Target minimum direct gap among crystals that contain indium

The search covers 13 crystals that contain indium and looks for a minimum direct gap of 1.865 eV within 0.070 eV. Each candidate is calculated in turn with PBEsol in VASP.

From earlier calculations, the candidates have the following values of formation energy:

```
candidate      structure  formation energy (eV/atom)
In2CdSe4           P-42m                     −0.5302
InAlSb2           Pmc2_1                     −0.0782
Mg2InAgS4          I-42m                     −0.9225
ScInTl2F6          Fm-3m                     −2.5589
InP             wurtzite                     −0.1992
Al3GaInSb5          Imm2                     −0.0956
LaScIn2O6            R32                     −2.4584
GaInBi2O6          P-6m2                     −1.4674
MgGaInO4            Imma                     −2.0809
Sc2AlIn2N5            Cm                     −0.9578
Al2In4Sb2AsP3         Cm                     −0.2062
InBN2              P-4m2                     −0.1121
Sc3InB2N6             C2                     −0.8495
```

For crystals that contain indium, the minimum direct gap is mostly smaller where the formation energy is higher, according to earlier results. The next candidate is chosen on this basis.

1. Starting with Al3GaInSb5, the result is 0.569 eV.
2. This is too low, so the next candidate has a lower formation energy: GaInBi2O6, with −1.4674 eV/atom. It gives 1.900 eV.

This is the crystal being looked for. The search ends after two runs.